### Matching a required density within a set of crystals that contain rhodium

This record covers a search among 14 crystals that contain rhodium for a density of 9.338 g/cm³ within 0.300 g/cm³. The density of each candidate was calculated individually, using PBE in ABINIT 10.8.3. Known values of the mean atomic mass for the candidates are tabulated below.

| candidate | mean atomic mass (u) |
|---|---|
| TaCo2Rh (P4/mmm) | 100.4 |
| Al2Rh (P4/mmm) | 52.3 |
| TiRh (P4/mmm) | 75.4 |
| Al3Ni2Rh (P4/mmm) | 50.2 |
| BaRh2B2 (I4/mmm) | 73.0 |
| Co2RhW (P4/mmm) | 101.2 |
| Al3Co2Rh (P4/mmm) | 50.3 |
| Na2LiRh3O6 (C2/m) | 38.1 |
| RhTe2 (Pa-3) | 119.4 |
| NaLi2Rh3O6 (C2/m) | 36.8 |
| TiZnRh2 (Heusler) | 79.8 |
| AlRh (CsCl type) | 64.9 |
| Al4Pt3Rh (R3) | 99.5 |
| TaRh2Ir (P4/mmm) | 144.7 |

For crystals that contain rhodium, earlier results indicated that the density was mostly higher where the mean atomic mass was higher. The search made use of this.

The initial candidate, AlRh, yielded a density of 7.976 g/cm³. Since the value fell short of the target, TiZnRh2 was chosen for its higher mean atomic mass of 79.8 u. The result was 9.334 g/cm³. This crystal satisfied the criterion, and the search was closed.